The target is a density of 8.47 g/cm³ for MnFeNi6 (P4/mmm), within 0.01 g/cm³, and the variable to adjust is the biaxial strain in the (001) plane. Each run was a calculation with MEAM in LAMMPS. Because the available runs cover just -0.75, 0, +0.75 and +1.5 %, the question can only be answered to the resolution of these settings.

At 0 %, the first calculation gives 8.53 g/cm³.

It is known that stretching a crystal usually lowers its density. As the result up to this point was too high, this pointed towards +1.5 %, which gave 8.42 g/cm³.

A linear estimate based on the last two runs gives about +0.82 %. The nearest available setting is +0.75 %, and there the result is 8.47 g/cm³.

The result is within the tolerance of the target, so the search finished after three runs.